For MgCdPb2O4 (P4mm), which pressure gives a mean nearest-neighbour distance of 2.187 Å? Within 0.001 Å is close enough. Calculations with rev-vdW-DF2 in VASP will tell. Calculations can be run at 0, 2, 4 and 6 GPa, and at no other setting.

The first run is at 0 GPa. It gives 2.190 Å. The current value is too high. It is known that pressure usually brings the atoms closer together. This points towards 4 GPa, which gives 2.183 Å. A straight line through the last two runs reaches the target at about 1.7 GPa. The nearest setting available is 2 GPa. It gives 2.187 Å. The result falls within the tolerance. No further runs are needed.

All of these runs are collected in the following table. They appear in the order they were carried out.

| pressure (GPa) | mean nearest-neighbour distance (Å) |
|---|---|
| 0 | 2.190 |
| 4 | 2.183 |
| 2 | 2.187 |